Among 12 crystals that contain niobium, we look for one with a formation energy of -0.7944 eV/atom, to within 0.0300 eV/atom. Candidates are calculated one after another with rVV10 in the unnamed code. Earlier calculations give the volume per atom for each candidate, as listed below.

| candidate | volume per atom (Å³) |
|---|---|
| Sr2HfNbO6 (P4/mmm) | 13.97 |
| ZrNb3S8 (P-3m1) | 20.57 |
| Zr2NbCN2 (Pm) | 13.17 |
| NbMo2SnS8 (P-6m2) | 20.02 |
| NbWMo2Se8 (P-6m2) | 21.72 |
| NbWMo2Se8 (Pmm2) | 21.67 |
| NbSnTeSe3 (P3m1) | 25.84 |
| NbReMo2S8 (P-6m2) | 18.91 |
| Ta2NbWTe3Se2S3 (P3m1) | 23.29 |
| NbW3Se8 (P-6m2) | 21.73 |
| NbMo3S8 (Imm2) | 18.85 |
| Ta2Nb2Te3Se2S3 (P3m1) | 23.69 |

Earlier results for crystals that contain niobium show that those with a larger volume per atom mostly have a higher formation energy. This guides the choice of the next candidate.

First candidate: NbMo3S8, with -1.0118 eV/atom.

The last result is too low, so the next candidate has a larger volume per atom: NbMo2SnS8, with 20.02 Å³. It gives -0.7597 eV/atom.

Too high, so a smaller volume per atom is chosen: NbReMo2S8, at 18.91 Å³. Result: -0.8589 eV/atom.

After three runs, the search stops here. The rule and the results so far place the volume per atom of the wanted crystal between 18.91 Å³ and 20.02 Å³. No untried candidate has a volume per atom in that range. The closest value came from NbMo2SnS8, with -0.7597 eV/atom.